Which of 10 crystals that contain sulfur has a Debye temperature of 352.24 K, within 6.00 K? Each candidate is calculated in turn. The calculations use PBE in VASP. Each candidate already has a calculated volume per atom. The values are as follows.

| candidate | structure | volume per atom (Å³) |
|---|---|---|
| ZnCd2Te2S | P3m1 | 30.69 |
| Ge2SeS | R-3m | 21.36 |
| ScGaAu2S4 | P-3m1 | 22.02 |
| Mg2Cd2TeS3 | P3m1 | 26.78 |
| TaInS2O2 | Cmmm | 17.03 |
| MgZn2SeS2 | P3m1 | 22.27 |
| AlGaIn2S6 | R3 | 20.36 |
| Si2Se3S | C2 | 26.39 |
| Mg2Zn2TeS3 | Amm2 | 23.96 |
| OsS2 | Pa-3 | 15.15 |

Earlier results for crystals that contain sulfur show a trend. Those with a larger volume per atom mostly have a lower Debye temperature. This guides the choice. The rule applies only to crystals that contain sulfur. The opening candidate is MgZn2SeS2, with a result of 312.12 K. This lies below the target. The search moves to a smaller volume per atom. The candidate is AlGaIn2S6 (20.36 Å³), and it gives 316.15 K. Too low. The next pick is TaInS2O2, whose volume per atom is smaller, at 17.03 Å³. The result is 352.31 K. The match is found. The search ends here, after three runs.